### Searching crystals of space group Pm-3m for a given volume per atom

Find, among 9 crystals of space group Pm-3m, one with a volume per atom of 26.68 Å³ within 0.60 Å³. Each candidate is calculated in turn with PBE+SOC in the unnamed code.

The candidates, with their known mean atomic mass:

| candidate | mean atomic mass (u) |
|---|---|
| As | 75 |
| Pb | 207 |
| Te | 128 |
| Ag | 108 |
| Au | 197 |
| Bi | 209 |
| Ga | 70 |
| Eu | 152 |
| Cd | 112 |

Earlier results for crystals of space group Pm-3m show that a higher mean atomic mass mostly goes with a larger volume per atom. This guides the choice.

1. The first candidate is Te, with a volume per atom of 33.01 Å³.
2. Since the value is too high, As follows, its mean atomic mass being lower at 75 u. It yields 20.33 Å³.
3. A linear estimate places the target at about 102 u in mean atomic mass. Of the remaining crystals, Ag (108 u) is nearest. Result: 20.83 Å³.
4. The result is below the target, so we move to a higher mean atomic mass and take Cd, at 112 u. Result: 26.83 Å³.

This crystal meets the tolerance and ends the search.